## Target minimum direct gap search in crystals that contain nitrogen

Which of 8 crystals that contain nitrogen has a minimum direct gap of 3.493 eV, within 0.100 eV? The minimum direct gap is calculated with PBE0@PBE in GPAW, one candidate at a time. All crystal structures had been relaxed with PBEsol before these calculations. Each candidate's mean atomic mass is known in advance and listed below.

```
candidate  structure  mean atomic mass (u)
AlGaInN3        P2_1                    42
Ga5InN6         P3m1                    46
GaN        NiAs type                    42
GaInB2N4         I-4                    33
AlGaIn2N4         Pm                    48
Si2N2O        Cmc2_1                    20
Al2GaN3       I4/mmm                    28
MgZrN2          R-3m                    36
```

For crystals that contain nitrogen, a higher mean atomic mass has mostly gone with a smaller minimum direct gap in earlier results. The choice is guided by that.

For Al2GaN3, the first candidate, the minimum direct gap is 5.551 eV.

Above target, so the search moves to a higher mean atomic mass: AlGaInN3 at 42 u gives 3.521 eV.

This is the crystal that was looked for. It meets 3.493 eV, and the search needed two runs.